For Ba3SrNb2O9 (P6_3/mmc), the biaxial strain in the (0001) plane is sought that gives a density of 5.61 g/cm³ to within 0.01 g/cm³. Each setting is evaluated with r2SCAN in VASP. Calculations are available only at -2.25, -1.5, -0.75 and 0 %, so the question can be answered only for these settings.

Starting at 0 %, the calculation returns 5.52 g/cm³. It is known that stretching a crystal usually lowers its density. With the current value too low, the search therefore continues at -1.5 %, where the result is 5.61 g/cm³. This lies within the tolerance, and the search ends.